The runs below search 15 crystals of four elements for one with a mean nearest-neighbour distance of 2.0662 Å, within 0.0300 Å. Candidates are taken in turn, and each is calculated with r2SCAN in VASP.

The following table lists the candidates together with their mean atomic masses, which were available beforehand.

| candidate | mean atomic mass (u) |
|---|---|
| CaFePF (P4/nmm) | 36 |
| TaWMoN3 (R3) | 84 |
| Zr3TiS2O6 (Pm) | 40 |
| Ti2NiPd3Ge3 (Amm2) | 77 |
| AlGa6As4N3 (R3m) | 56 |
| Al2In4PN5 (P3m1) | 51 |
| Li2LaAlO4 (C2/m) | 30 |
| Cs2Cd2I5Br (I4/mmm) | 121 |
| TaNb3As2P2 (Pmm2) | 84 |
| AlInCdTe4 (I-4) | 109 |
| MgCdHg2Te4 (Pmm2) | 131 |
| CuHgSeS (P3m1) | 94 |
| Cd12Te2SeS9 (P31m) | 82 |
| AlAgTeS (Cc) | 74 |
| AlGa2In5Te8 (C2) | 110 |

Since earlier results for crystals of four elements show that those with a higher mean atomic mass mostly also have a larger mean nearest-neighbour distance, the mean atomic mass served as a guide in choosing the next candidate.

1. The search begins with Li2LaAlO4, and the calculation gives 1.8998 Å.
2. To bring the value up, the search turns to Zr3TiS2O6, which has a higher mean atomic mass of 40 u. Its result is 2.0875 Å.

That result matches the target of 2.0662 Å, so this crystal is the one that was sought.